The question is at which pressure the lattice parameter a of BaTi2PbO6 (P4/mmm) reaches 3.8571 Å, within 0.0050 Å. I answer it with PET-OMAD-S calculations in UPET. Runs are available only at 0, 5, 10 and 15 GPa.

The first run, at 0 GPa, gives 3.9515 Å. It is known that pressure usually shortens the lattice parameters. The value I have is too high, so I stepped to 5 GPa on the appropriate side and obtained 3.9155 Å.

The straight line through the last two results meets the target at about 13.1 GPa. At 15 GPa, the closest setting, the result is 3.8551 Å. That is within tolerance, so I stopped there.